I searched 13 films with (001) faces for an ionisation energy of 5.0 eV, allowing 0.1 eV. The calculations were made with PBEsol in VASP, one candidate after another. Earlier calculations provide the mean nearest-neighbour distance for all of the candidates, which I list here.

```
candidate        crystal structure                     film  mean nearest-neighbour distance (Å)
TaAlO4(001)                   P2/c                    4.9 Å                                 1.83
Zr3Hf2O10(001)                   –   8 Å, Hf at the surface                                 1.99
BeO(001)                  P4_2/mnm                    9.4 Å                                 1.59
Cs2CuAgCl4(001)                  –  11 Å, Cu at the surface                                 2.64
NaSbO2(001)                   C2/c                    4.4 Å                                 2.03
Mg2ZnCdO4(001)                   –  12 Å, Cd at the surface                                 2.10
LaNbO4(001)                 I4_1/a                    5.8 Å                                 1.94
LiAlO2(001)               P4_12_12                   11.0 Å                                 1.77
ZnSn2O5(001)                  Cmcm                   10.3 Å                                 1.99
ScGaN2(001)                  Fd-3m                   10.9 Å                                 2.13
ZnP2(001)                 P4_12_12                   13.8 Å                                 2.22
ZnSb2O6(001)              P4_2/mnm                   14.0 Å                                 1.97
KSbF6(001)                   Fm-3m                   13.6 Å                                 1.99
```

Among films with (001) faces, a larger mean nearest-neighbour distance has mostly gone together with a lower ionisation energy in earlier results, and this guided the search.

1. Starting with LiAlO2(001), I obtained an ionisation energy of 6.3 eV.
2. As the value was too high, I moved to Zr3Hf2O10(001), whose mean nearest-neighbour distance of 1.99 Å is larger. It gave 5.4 eV.
3. A straight line through the last two results puts the target at a mean nearest-neighbour distance of about 2.09 Å. Of the candidates left, Mg2ZnCdO4(001) comes nearest, at 2.10 Å, and it gave 4.5 eV.
4. On a straight line through the two latest results, the target corresponds to a mean nearest-neighbour distance of about 2.04 Å. Among the remaining crystals, NaSbO2(001) is closest at 2.03 Å. It gave 4.9 eV.

This result, 4.9 eV for NaSbO2(001), is within the tolerance, so the search ended after four runs.